We want to find which of 14 crystals that contain silver has a Young's modulus of 45 GPa, within 5 GPa. We calculate the Young's modulus for one candidate at a time with PBEsol in VASP.

The table below lists the formation energy for each candidate, taken from earlier calculations.

```json
[
  {"candidate": "In2Ni3Ag", "structure": "P6/mmm", "formation energy (eV/atom)": 0.033},
  {"candidate": "Ag2Pt3", "structure": "C2/m", "formation energy (eV/atom)": 0.050},
  {"candidate": "AlAgSeS", "structure": "I2_12_12_1", "formation energy (eV/atom)": -0.663},
  {"candidate": "Ag2AsPN4", "structure": "I-4", "formation energy (eV/atom)": 0.161},
  {"candidate": "AgCl", "structure": "rock salt", "formation energy (eV/atom)": -0.416},
  {"candidate": "AgPdSnSb", "structure": "P3m1", "formation energy (eV/atom)": -0.264},
  {"candidate": "Ba2Ag2O3", "structure": "C2/m", "formation energy (eV/atom)": -1.574},
  {"candidate": "Ca3Ag3BiP2", "structure": "P-6", "formation energy (eV/atom)": -0.690},
  {"candidate": "AlGaAg2S4", "structure": "I-4", "formation energy (eV/atom)": -0.641},
  {"candidate": "LiCo2AgO4", "structure": "C2/m", "formation energy (eV/atom)": -1.057},
  {"candidate": "Y3InAg2", "structure": "P-3m1", "formation energy (eV/atom)": -0.419},
  {"candidate": "RbKAlAgF6", "structure": "F-43m", "formation energy (eV/atom)": -2.791},
  {"candidate": "TiAlCoAg", "structure": "P4mm", "formation energy (eV/atom)": -0.312},
  {"candidate": "YAg2B2C", "structure": "I4/mmm", "formation energy (eV/atom)": -0.109}
]
```

Earlier results for crystals that contain silver show that those with a higher formation energy mostly have a higher Young's modulus. I use this to guide the choice.

For the first candidate, LiCo2AgO4, we obtain 74 GPa. Because the result is too high, we move to a lower formation energy and choose Ba2Ag2O3 (-1.574 eV/atom). Its result is 47 GPa. That is close enough to 45 GPa, and the search ends with this crystal.